We sought the thickness of a film with (110) faces at which the electron affinity of InP (zinc blende) reaches 3.331 eV within 0.040 eV, using HSE06@PBE calculations in GPAW 26.7.0. The crystal structures had previously been relaxed with PBE. Calculations are available only at the following settings: 4.2, 8.4, 12.6 and 16.8 Å.

We began at 16.8 Å, which yields 4.093 eV.

A value above the target at the limiting setting restricted the search to the settings on the opposite side. Accordingly, 12.6 Å was chosen for the second run, and it gave 3.994 eV.

The direction was correct but the step too small, and a further run at 8.4 Å yields 3.824 eV.

The value approached the target but did not reach it. A run further along, at 4.2 Å, gives 3.355 eV.

The result is within the tolerance, so no further runs were required.

For reference, all calculations are collected below in the sequence in which they were carried out.

```
thickness (Å)	electron affinity (eV)
16.8	4.093
12.6	3.994
8.4	3.824
4.2	3.355
```